Picking out one of the crystals that contain germanium by its density

The search covers 13 crystals that contain germanium, looking for a density of 13.22 g/cm³ within 0.30 g/cm³, and each candidate is calculated individually with r2SCAN+SOC in the unnamed plane-wave code.

The mean atomic mass is already known for every candidate and is listed below.

\begin{tabular}{lr}
\hline
candidate & mean atomic mass (u) \\
\hline
TaNb2Ge6 (C222) & 89 \\
Cd2SiGeAs4 (I-4) & 78 \\
SrCu2Ge2 (I4/mmm) & 72 \\
Au2Ge (I4\_1/amd) & 156 \\
Ge2Sn3C (P3m1) & 86 \\
Ge3Sn2C (P3m1) & 78 \\
PdIrGe2 (P2\_1/c) & 111 \\
Si2GeC (P3m1) & 35 \\
Si2Ge5Sn (P3m1) & 67 \\
WSiGe (I4mm) & 95 \\
Hf3GeO8 (P-4m2) & 61 \\
Ge2SnN4 (Pm) & 46 \\
Si5GeC6 (P3m1) & 24 \\
\hline
\end{tabular}

Since earlier results for crystals that contain germanium show that a higher mean atomic mass mostly comes with a higher density, that relation is used to decide which candidate to try.

The search begins with Si2Ge5Sn, for which the density is 4.76 g/cm³. Being too low, this calls for a candidate with a mean atomic mass that is higher. Au2Ge, at 156 u, gives 13.27 g/cm³. This is the crystal we were looking for, so the search stops here.